Finding a crystal with the right density of states near the Fermi level among films that contain molybdenum

We have 12 films that contain molybdenum and want the one whose density of states near the Fermi level is 0.367 states/eV per atom, within 0.030 states/eV per atom. Each candidate gets its own PBE calculation in the unnamed code, one after another. The earlier calculations give us the mean nearest-neighbour distance of every candidate, as the table shows:

```
candidate,crystal structure,film,mean nearest-neighbour distance (Å)
TaMoCN(11-20),P3m1,7.3 Å,2.093
TiMoN2(11-20),P6_3/mmc,7.2 Å,2.033
NbMoAs2(10-10),P-3m1,14.4 Å,2.539
TaWMo2(010),Cmm2,4.6 Å,2.585
W2MoSi4Ge2(010),Imm2,9.8 Å,2.584
Ta4Mo2SiC5(100),–,"10 Å, Mo at the surface",2.142
WMoSi3Ge(010),Amm2,4.6 Å,2.548
IrMoO5(010),Amm2,5.9 Å,1.890
AlWMo2N4(010),Cm,4.6 Å,1.906
W2MoSi6(010),Fmmm,3.9 Å,2.516
TaW2Mo4(001),–,"10 Å, Ta at the surface",2.663
MoSiC2(11-20),P3m1,6.2 Å,1.883
```

For films that contain molybdenum, earlier results show that the mean nearest-neighbour distance and the density of states near the Fermi level mostly rise together, with a larger mean nearest-neighbour distance going along with a higher density of states near the Fermi level, and that guides the search. Our first pick is W2MoSi6(010). It comes out at 1.124 states/eV per atom. The value lies above the target. A crystal with a smaller mean nearest-neighbour distance should help, so MoSiC2(11-20) (1.883 Å) is next, giving 0.369 states/eV per atom. So this is the crystal we were looking for.